We want the lattice parameter c of WMoSb2P2 (Cm) at 5.4449 Å, within 0.0005 Å, and need the share of Sb replaced by Te that gets us there. Method: r2SCAN, program: VASP 6.6.1. The available settings are limited to 0, 8.33, 12.5 and 25 %, and the answer must be sought among these.

First run at 12.5 %: 5.4482 Å.

That is too high, and one run doesn't show which way to go, so we tried 0 % next. It gives 5.4447 Å. This falls within the tolerance of the target, and the search ends after two runs.